# The pressure required for a chosen volume per atom in MgZnO2 (C2/m)

The volume per atom of MgZnO2 (C2/m) depends on the pressure. We seek the setting that gives 9.295 Å³, within 0.020 Å³, using calculations with PBEsol in VASP. Calculations are available only at the following settings: 0, 2.5, 5, 7.5 and 10 GPa.

We begin at 0 GPa, which yields 9.546 Å³.

As the value found so far is too high and pressure lowers the volume per atom, the search continues with 2.5 GPa. The result at this setting is 9.415 Å³.

From a linear estimate based on the last two runs, the target should be reached at about 4.8 GPa. The run at 5 GPa, the nearest possible setting, gives 9.290 Å³.

This value is close enough to 9.295 Å³, and the search is complete after three runs.